Here the question is at what thickness of a film with (100) faces the surface energy of Al3PN2 (Imm2) comes to 1.32 J/m² within 0.01 J/m², and it is answered by PBE calculations run in VASP. At 5, 6.7, 8.4 and 10 Å, and at no other setting, runs could be performed.

The search begins at 6.7 Å, where the result is 1.13 J/m². Because the value is too low and one point alone gives no direction, the next run is placed at 10 Å. It yields 1.07 J/m². Reversing direction after the last step, the calculation at 5 Å gives 1.32 J/m². This lies within the tolerance, so the search ends here.